The question here is which strain along [0001] under uniaxial stress gives Ga3InSe3S (P3m1) a minimum direct gap of 0.790 eV, within 0.006 eV. We calculate the minimum direct gap with PBE+D3(BJ), using GPAW. Only the settings 0, +0.5, +1 and +1.5 % are open to us for calculations.

At +1 %, our first run yields 0.867 eV. Because the result is too high and one run gives no direction, we add a run at +0.5 %, which yields 0.831 eV. From a linear estimate based on the last two runs, we expect the target near −0.07 %. We run at 0 %, the closest available setting, and obtain 0.790 eV. With 0.790 eV at 0 %, the search reaches its target. It needs three runs.